Sought: which of 14 crystals that contain iron has a density of 9.803 g/cm³, within 0.400 g/cm³. The density is calculated with PBE in the unnamed code, one candidate at a time. Each candidate's mean atomic mass is known from the start. The values are as follows.

| candidate | structure | mean atomic mass (u) |
|---|---|---|
| Ti4CrFe2Ni | R3m | 52 |
| MnFeNi | I4mm | 56 |
| FeCoB2 | Pmma | 34 |
| NbFe2 | P6_3/mmc | 68 |
| Mn3Fe3O8 | R-3m | 33 |
| Fe7Co6Ni | P2/m | 57 |
| NaFeO2 | C2/m | 28 |
| FePt | CsCl type | 125 |
| FePd | C2/m | 81 |
| V3Ga2Fe3N2 | P-4m2 | 49 |
| FeSb2O4 | P4_2/mbc | 52 |
| FeCo6Pt7 | P4/mmm | 127 |
| Fe3CoNi2 | Pmmm | 57 |
| FePt3 | Cu3Au type | 160 |

The choice was guided by earlier results for crystals that contain iron: where the mean atomic mass is higher, the density is mostly higher as well. The search starts with NbFe2, for which a density of 8.684 g/cm³ is obtained. Since the last value falls short of the target, a candidate with a higher mean atomic mass is chosen. FePd (81 u) gives 9.697 g/cm³. With this, a crystal matching the target of 9.803 g/cm³ is identified. The search ends here.